We want to find the strain along [100] under uniaxial stress at which Fe3Te2Se (P4mm) has a transverse strain of 1.28 %, with a tolerance of 0.10 %. To do this, we run PBE+D3(BJ) calculations in VASP 6.6.1 at several settings. The calculations can only be run at the following settings: -3, -1.5, +1.5 and +3 %.

To start, we try -1.5 %, which gives 0.59 %.

The result so far is too low. Since a crystal that is stretched in one direction usually shrinks across it, the next setting should lie on the side that corrects this, so we ran -3 %, which gave 1.23 %. That is close enough to the target of 1.28 %, and no further runs were needed. In total the search took two runs.